Suppose we need the mean nearest-neighbour distance of GaIn3SbAs3 (Pm) to be 2.6113 Å, within 0.0020 Å. Calculations with PBE in GPAW tell us which biaxial strain in the (001) plane achieves this. Calculations are available only at the following settings: -2.25, -1.5, -0.75 and 0 %.

The first run, at 0 %, gives 2.6248 Å. The value so far is too high. Since stretching a crystal usually moves its atoms apart, the next setting to try is -0.75 %, which gives 2.6158 Å. Since the last step helped but fell short, we take a further step to -2.25 %, which gives 2.5989 Å. A linear estimate from the last two points puts the target near -1.15 %, so we run at -1.5 %, the closest setting, and obtain 2.6072 Å. Between -1.5 % and -0.75 % the result passes through 2.6113 Å, but no available setting lies close enough to it. The best we can offer is -1.5 %, which gives 2.6072 Å. If the results change linearly between the two settings, the target would be met at about -1.14 %.